The task is to find the pressure at which InCuAg2 (P3m1) has a volume per atom of 17.4 Å³, within 0.1 Å³. I use r2SCAN in VASP 6.6.1 for the calculations. Keep in mind that the calculations cover just 0, 2, 4 and 6 GPa. Values in between were not computed.

The first calculation is at 0 GPa. It gives 17.8 Å³.

The value so far is too high. Since pressure lowers the volume per atom, I know which side to search on, and I try 2 GPa next. It gives 17.4 Å³.

Close enough: the search finishes here, after two runs in total.